At what biaxial strain in the (0001) plane does SiC (P6_3mc) attain a volume per atom of 9.89 Å³, to within 0.03 Å³? Calculations with PBEsol in Quantum ESPRESSO are used to answer this. Within this study, a crystal can be evaluated at -3.6, -2.4, -1.2 and 0 % only.

Starting at 0 %, one obtains 10.33 Å³. The result up to this point is too high. Given that stretching a crystal usually gives it more volume, the setting −1.2 % is examined next. It gives 10.11 Å³. A straight line through the last two results reaches the target at about −2.4 %. The nearest available setting, −2.4 %, gives 9.89 Å³. The target of 9.89 Å³ is thereby met within the tolerance, and the search stops here.